In this exercise we ask at which share of Hg replaced by Zn the formation energy of Hg3SeS2 (Cm) reaches -0.6508 eV/atom, within 0.0300 eV/atom. We answer it with PET-OMAD-S calculations in UPET 0.3.1. Keep in mind that results can be obtained for 0, 33.3, 50, 83.3 and 100 % only, so those are the settings we can check.

We start at 0 %. The result is -0.1886 eV/atom. We began at one end of the range and got a value above the target. The search can only continue in one direction now. Trying 50 % gives -0.4630 eV/atom. From the last two results, a straight line suggests about 84 %. So we try 83.3 %, the nearest available setting. The result is -0.6681 eV/atom. That meets the target: at 83.3 %, the value is -0.6681 eV/atom, which is close enough to -0.6508 eV/atom. The search took three runs.